To find the strain along [001] under uniaxial stress that brings the volume per atom of MgTa2O6 (P4_2/mnm) to 11.509 Å³ (tolerance 0.008 Å³), we ran a series of PBEsol calculations in VASP 6.6.1. Within this study, runs can be made at 0, +1.2, +2.4 and +3.6 % and at no other setting.

A first calculation at +1.2 % results in 11.460 Å³.

At this stage the result was too low. It is known that stretching a crystal usually gives it more volume, so +2.4 % was chosen next, giving 11.514 Å³.

Since this result is within the tolerance, no further runs were needed. In total, the search took two runs.